The question here is at which shear strain between [001] and [110] the band gap of Si3N4 (Fd-3m) reaches 2.78 eV, within 0.05 eV. I answered it with PBE calculations in Quantum ESPRESSO. Only a fixed set of settings could be run, namely 0, +1.8, +3.6 and +5.4 %.

I began at 0 %, which gave 3.34 eV. Since the first result, taken at the outermost setting, was too high, only one direction was left to explore. The next run used +3.6 % and returned 2.92 eV.

According to a linear estimate, the target lies at about +4.8 %. The run at +5.4 %, as close to this as the settings allow, gave 2.65 eV. The search ended without a match. The target of 2.78 eV falls between the results for the neighbouring settings +3.6 % and +5.4 %, but both lie outside the tolerance. I report +5.4 % as the closest, at 2.65 eV, and linear interpolation places the target near +4.5 %.

The complete sequence of runs is given below.

```
strain (%)  band gap (eV)
0                    3.34
3.6                  2.92
5.4                  2.65
```